**Searching crystals that contain yttrium for a target band gap**

Among 11 crystals that contain yttrium, one with a band gap of 4.678 eV (tolerance 0.200 eV) is sought. Each candidate is calculated separately, r2SCAN in VASP. Each candidate's mean nearest-neighbour distance is already known from earlier calculations, as listed below.

| candidate | mean nearest-neighbour distance (Å) |
|---|---|
| YGaO3 (Pnma) | 2.0345 |
| YScAl2N4 (P4/mmm) | 2.1399 |
| Y2MgAg2Sn (P3m1) | 2.8812 |
| YNi4B (P6/mmm) | 2.2361 |
| YVS4 (I4_1/amd) | 2.2470 |
| La3Y3Ta2O14 (Pm) | 2.1075 |
| YTaO4 (C2/c) | 1.9651 |
| Y4HfGe3O14 (R-3m) | 1.9878 |
| Y4Hf3SnO14 (R-3m) | 2.1101 |
| KYSe2 (R-3m) | 2.9909 |
| Y2GaN3 (I4/mmm) | 2.1753 |

The choice of candidates follows a trend seen earlier for crystals that contain yttrium. Those with a larger mean nearest-neighbour distance mostly have a smaller band gap. Starting with Y4HfGe3O14: 4.005 eV. Below target. Next is YTaO4, with a smaller mean nearest-neighbour distance of 1.9651 Å: 4.597 eV. This crystal is the one that was looked for, and the search ends.